Calculations with r2SCAN+D3(BJ) in GPAW determine at which pressure the lattice parameter a of LiAlO2 (R-3m) comes to 2.7719 Å within 0.0020 Å. The available settings are limited to 0, 3, 6 and 12 GPa.

We start at 0 GPa and obtain 2.7976 Å. So far the result is too high. From physics, pressure usually shortens the lattice parameters. This points to 3 GPa, and the run gives 2.7841 Å. A linear estimate from the last two runs places the target near 5.7 GPa. We run the closest available setting, 6 GPa, and obtain 2.7716 Å. This satisfies the tolerance, and the search concludes.